### Selecting among crystals of space group C2/m that contain sulfur by density

This section looks for one among 13 crystals of space group C2/m that contain sulfur with a density of 5.425 g/cm³, within 0.090 g/cm³. Candidates are calculated one at a time with optB88-vdW in CP2K 2026.2.

The table lists each candidate with its mean atomic mass, which is already known.

```
candidate   mean atomic mass (u)
Nb2PdS6                    53.84
Hf2SnS6                    74.23
ReMoS4                     68.40
W2Se3S                    106.11
ZrPtS4                     69.09
Cs2PdPt2S4                 98.96
HfSeS                      96.51
PdGeS3                     55.05
Hf3Se2S4                   91.29
Cd3SeS2                    80.05
Zr2PtSnS8                  62.73
V2NiS4                     41.26
Pt3SnS8                    80.04
```

Earlier results for crystals of space group C2/m that contain sulfur show that those with a higher mean atomic mass mostly have a higher density. This guides the choice.

The first candidate is Cs2PdPt2S4. Its density comes out as 6.084 g/cm³. This is too high. So the next candidate should have a lower mean atomic mass. It is Hf3Se2S4, with a mean atomic mass of 91.29 u. It gives 6.476 g/cm³. The result for Hf3Se2S4 moved away from the target. This goes against the rule of thumb. So the mean atomic mass is not all that counts. The search goes on. Since the result is too high, ZrPtS4 is chosen next for its lower mean atomic mass of 69.09 u. It yields 5.466 g/cm³. This crystal is the one sought. The search took three runs.